For NiSi2 (fluorite), the pressure is sought at which the mean nearest-neighbour distance equals 2.34 Å within a tolerance of 0.01 Å. The calculations are done with PBE in GPAW. The settings for which runs can be made are limited to 0, 5, 10, 15 and 20 GPa. Values between or beyond these cannot be calculated.

A first run is made at 10 GPa. It gives 2.31 Å. With the value too low, the choice of the next setting follows from physics: pressure usually brings the atoms closer together. The run at 5 GPa gives 2.34 Å. This result is acceptable within the tolerance, which ends the search.